### Finding the biaxial strain in the (0001) plane that gives CuPt (R-3m) the wanted volume per atom

Here's the question: at which biaxial strain in the (0001) plane does the volume per atom of CuPt (R-3m) reach 13.863 Å³, to within 0.007 Å³? We answer it with MEAM calculations in LAMMPS 22 Jul 2025. Our options for the calculation are -0.5, 0, +0.5 and +1 %. Any answer has to be one of these.

We start at 0 % and get 13.817 Å³. We are too low at this point. The physics helps here: stretching a crystal usually gives it more volume. So we move to +0.5 %, and that gives 13.862 Å³. So we are within the tolerance of the target and can stop here.